We look for the strain along [001] under uniaxial stress that gives BeBrCl (Ima2) a uniaxial stress of 0.215 GPa, within 0.020 GPa, using r2SCAN+D3(BJ) calculations in GPAW 26.7.0. You may choose from -2, -1, +1 and +2 %, and no other settings are possible.

The first run, at -1 %, gives -0.108 GPa. So far the result is too low, and it is known that more stretching needs more tensile stress. The search therefore continues with +1 % and obtains 0.108 GPa. A straight line through the last two runs reaches the target at about +2.0 %. The nearest available setting is +2 %, which gives 0.210 GPa. Since this is within the tolerance, no further runs are needed. In total the search took three runs.